### Setting the density of InSe (P6_3/mmc) by varying the biaxial strain in the (0001) plane

Which biaxial strain in the (0001) plane gives InSe (P6_3/mmc) a density of 5.734 g/cm³, within 0.008 g/cm³? We address this with LDA calculations in the unnamed code. Calculations are available only at -0.8, 0, +0.8 and +1.6 %.

We start at +1.6 %. This gives 5.630 g/cm³. The current result is too low. It is known that stretching a crystal usually lowers its density. This points to +0.8 %, which yields 5.681 g/cm³.

Fitting a straight line to the last two points gives roughly -0.03 %. The nearest setting we can use is 0 %. It returns 5.739 g/cm³. With this result inside the tolerance, the search stops.